This search looks for the share of Te replaced by S that gives KLiTe (P4/nmm) a mean nearest-neighbour distance of 2.88 Å, within 0.02 Å. Each run is a calculation with PBEsol in VASP. Runs were possible at a fixed set of values, namely 0, 25, 50, 75 and 100 %.

The search begins at 100 %, which gives 2.73 Å.

The first run sat at one end of the range of settings, and its result came out too low. That leaves settings on one side only. The next run, at 75 %, gives 2.77 Å.

The last two runs define a straight line. It hits the target at roughly 6 %. At 0 %, the nearest setting, the value is 3.06 Å.

A linear estimate from the last two runs puts the target near 47 %. We run at 50 %, the nearest setting. The result is 2.82 Å.

The target is caught between 0 % and 50 %. So we run at 25 %, inside that range. It yields 2.88 Å.

The value falls within the tolerance. With five runs, the search is complete.